### Finding the biaxial strain in the (0001) plane at which InAlSb2 (R3m) reaches a target maximum zone-centre phonon frequency without LO shift

Calculations with rev-vdW-DF2 in CP2K 2026.2 are used to locate the biaxial strain in the (0001) plane at which InAlSb2 (R3m) has a maximum zone-centre phonon frequency without LO shift of 291.70 cm⁻¹, within 0.50 cm⁻¹. Calculations are available only at -2, -1, 0, +1 and +2 %.

The initial run is made at 0 % and gives 297.39 cm⁻¹.
A value above the target after one run leaves the direction open, so the next run is placed at +1 %. The result is 295.08 cm⁻¹.
A straight line through the last two runs reaches the target at about +2.5 %. The nearest available setting is +2 %, which gives 292.02 cm⁻¹.
With this result inside the tolerance, the search is complete.